At what pressure is the density of Cd (hcp) 9.129 g/cm³, to within 0.030 g/cm³? We find out with PBEsol calculations in VASP. Runs are possible only at 0, 1, 2, 3 and 4 GPa.

A run at 0 GPa opens the search with 8.986 g/cm³. The value so far is too low. Since pressure raises the density, the next run uses 1 GPa. It gives 9.126 g/cm³. With 9.126 g/cm³ at 1 GPa, the search ends after two runs.